Which biaxial strain in the (001) plane gives La2YAl3O9 (Cmmm) a volume per atom of 11.240 Å³, within 0.020 Å³? We address this with MACE-MPA-0 calculations in MACE. Calculations are available only at 0, +1, +2 and +3 %.

The first run, at 0 %, gives 10.826 Å³. The result to date is too low. The next step follows from the fact that stretching a crystal usually gives it more volume. Setting +1 % gives 10.962 Å³.

The last two runs define a straight line. This line meets the target at about +3.0 %. We use +3 %, the nearest available setting, and obtain 11.244 Å³. It matches 11.240 Å³ within the tolerance. The search ends after three runs.